Matching a target minimum direct gap within crystals that contain silicon

Which of 12 crystals that contain silicon has a minimum direct gap of 1.512 eV, within 0.100 eV? I calculate the minimum direct gap with HSE06 in VASP, one candidate at a time. Before these calculations, I relaxed the crystal structures with r2SCAN. The mean atomic mass of all candidates is known beforehand. It is given in the following table.

```
candidate,structure,mean atomic mass (u)
ZnAg2SiS4,Pmn2_1,54.68
TiSiO4,P-3m1,23.32
SiGeSnO6,P2,35.05
Cu2SiS3,Cmc2_1,41.89
SiGe2,P3m1,57.78
SiGe,Pmma,50.36
Ru2SiGe,P2_1,75.71
HfTi2SiO8,Pm,35.86
CdCu2SiSe4,I-42m,72.93
ZrHfTiSiO8,P2,39.47
Si2Ge,I4_1/amd,42.93
Ge2SiN4,P2_1/m,32.77
```

In earlier results for crystals that contain silicon, the minimum direct gap mostly went down when the mean atomic mass went up. This guides the search.

For ZnAg2SiS4, the first candidate, the minimum direct gap comes out as 2.585 eV. The result is above the target. Next is SiGe2, with a higher mean atomic mass of 57.78 u, which gives 1.457 eV. The result lies within the tolerance, so this crystal is the one sought.